Electron affinity as a selection criterion for films that contain tin

The aim is to identify which of 10 films that contain tin has an electron affinity of 5.362 eV, within 0.060 eV. The electron affinity is calculated for one candidate at a time, using PBEsol in GPAW 26.7.0. Values of the mean nearest-neighbour distance from earlier calculations are available for each candidate and are shown in the table below.

```json
[
  {"candidate": "ZnSnP2(110)", "crystal structure": "I-42d", "film": "4.0 Å", "mean nearest-neighbour distance (Å)": 2.36},
  {"candidate": "GeSnO4(010)", "crystal structure": "P2_1/c", "film": "4.9 Å", "mean nearest-neighbour distance (Å)": 1.86},
  {"candidate": "SiSnC2(11-20)", "crystal structure": "R3m", "film": "5.0 Å", "mean nearest-neighbour distance (Å)": 1.84},
  {"candidate": "Ge3SnTe4(010)", "crystal structure": "Cm", "film": "8.4 Å", "mean nearest-neighbour distance (Å)": 2.80},
  {"candidate": "GeSn2C(11-20)", "crystal structure": "R3m", "film": "7.8 Å", "mean nearest-neighbour distance (Å)": 2.28},
  {"candidate": "SnO2(0001)", "crystal structure": "P3_221", "film": "8.3 Å", "mean nearest-neighbour distance (Å)": 1.95},
  {"candidate": "CdSnAsP(11-20)", "crystal structure": "R3m", "film": "8.5 Å", "mean nearest-neighbour distance (Å)": 2.54},
  {"candidate": "SnSiO4(100)", "crystal structure": "I-4", "film": "7.9 Å", "mean nearest-neighbour distance (Å)": 1.69},
  {"candidate": "TiSnSe4(110)", "crystal structure": "Imma", "film": "5.2 Å", "mean nearest-neighbour distance (Å)": 2.48},
  {"candidate": "Ge2SnS3(11-20)", "crystal structure": "P3m1", "film": "5.8 Å", "mean nearest-neighbour distance (Å)": 2.40}
]
```

Among films that contain tin, a larger mean nearest-neighbour distance has mostly been found together with a smaller electron affinity in earlier results, and the search is directed accordingly.

The first calculation is carried out for ZnSnP2(110) and yields an electron affinity of 4.291 eV.

Since the result falls short of the target, the next candidate should have a smaller mean nearest-neighbour distance. SiSnC2(11-20), at 1.84 Å, is selected and yields 4.656 eV.

This is too low, so a crystal with a smaller mean nearest-neighbour distance is chosen next: SnSiO4(100), with a mean nearest-neighbour distance of 1.69 Å. It gives 5.375 eV.

This crystal is therefore the one sought, and the search ends after three runs.